The question considered is which of 10 films that contain zirconium reaches a minimum direct gap of 1.67 eV, with a tolerance of 0.10 eV. The minimum direct gap is computed candidate by candidate, with PBE in VASP.

Each candidate's mean nearest-neighbour distance has already been calculated. The values are given in the table below.

| candidate | crystal structure | film | mean nearest-neighbour distance (Å) |
|---|---|---|---|
| ZrSO(100) | P4/nmm | 5.4 Å | 2.286 |
| ZrCoSb(110) | half-Heusler | 4.3 Å | 2.419 |
| Li2ZrO3(010) | C2/c | 4.5 Å | 2.038 |
| ZrSeS(110) | Imma | 8.0 Å | 2.537 |
| ZrTiS4(010) | P2_1/m | 5.6 Å | 2.349 |
| Sr2ZrSnO6(100) | I4/m | 8.7 Å | 2.132 |
| Sr2ZrHfO6(100) | I4/m | 5.8 Å | 2.098 |
| MgZrO3(11-20) | R3c | 10.7 Å | 2.017 |
| ZrWN2O2(010) | Pc | 15.3 Å | 1.937 |
| Na4ZrCO6(100) | C2 | 4.7 Å | 1.831 |

The choice of candidate is guided by earlier results for films that contain zirconium: where the mean nearest-neighbour distance is larger, the minimum direct gap is mostly smaller.

The first calculation, for Sr2ZrSnO6(100), yields 2.53 eV. As the result exceeds the target, the next candidate should have a larger mean nearest-neighbour distance. ZrSO(100), with 2.286 Å, yields 1.67 eV. The search therefore ends with this crystal, having required two runs in total.